Screening crystals of three elements for a target heat capacity at 300 K

Task: find which of 10 crystals of three elements has a heat capacity at 300 K of 24.6 J/(K·mol of atoms), within 0.3 J/(K·mol of atoms). The heat capacity at 300 K is calculated for one candidate at a time, with PBEsol in Quantum ESPRESSO. The table lists the volume per atom for each candidate, from earlier calculations.

| candidate | structure | volume per atom (Å³) |
|---|---|---|
| RuWGe2 | Heusler | 14.25 |
| Sc4SN3 | Pm-3m | 12.61 |
| Sc4Se3S | Pm-3m | 18.98 |
| K4TeSe | P4/mmm | 39.93 |
| LiYTe2 | R-3m | 27.43 |
| Be2SeS | P-4m2 | 15.47 |
| AlPO4 | I-4 | 15.49 |
| Rb4BrCl3 | Pm-3m | 36.37 |
| ScZrRu2 | P4/mmm | 16.33 |
| Ga4SbN3 | P-43m | 14.98 |

Earlier results for crystals of three elements show that a larger volume per atom mostly goes with a higher heat capacity at 300 K. This guides the choice.

Run 1 is Be2SeS. The heat capacity at 300 K comes out at 19.0 J/(K·mol of atoms).

The value falls short. A crystal with a larger volume per atom should help. Rb4BrCl3, at 36.37 Å³, gives 26.0 J/(K·mol of atoms).

Too high. We choose LiYTe2, with a smaller volume per atom of 27.43 Å³. It gives 24.8 J/(K·mol of atoms).

This is the crystal that was looked for. The search ends after three runs.